Given 9 crystals that contain tungsten, we look for one whose Debye temperature equals 471.61 K within 10.00 K, calculating candidates one by one with PET-MAD-S 1.6 in UPET.

Each candidate's mean atomic mass, known in advance, is given below.

| candidate | structure | mean atomic mass (u) |
|---|---|---|
| TiWO4 | Cmmm | 49.28 |
| TaNb3WC5 | R3m | 70.36 |
| ZrWMo2N4 | P2/m | 65.37 |
| Ta2W2Mo | I4mm | 165.11 |
| WMo2N3 | P6_3/mmc | 69.63 |
| TiAlIrW | F-43m | 112.73 |
| WMoC | I-4m2 | 97.27 |
| NbWSiC | P3m1 | 79.21 |
| Nb3WSi2 | C2 | 86.45 |

In earlier results for crystals that contain tungsten, crystals with a higher mean atomic mass mostly have a lower Debye temperature. This rule, which applies to crystals that contain tungsten, directs the search.

We begin with TiAlIrW and obtain 279.14 K.

The result falls short of the target. We therefore choose ZrWMo2N4, whose mean atomic mass is lower (65.37 u), and obtain 619.75 K.

The line through the two most recent results reaches the target near a mean atomic mass of 85.97 u. We take Nb3WSi2 (86.45 u) and obtain 465.94 K.

The result meets the target of 471.61 K, so this is the crystal that was looked for.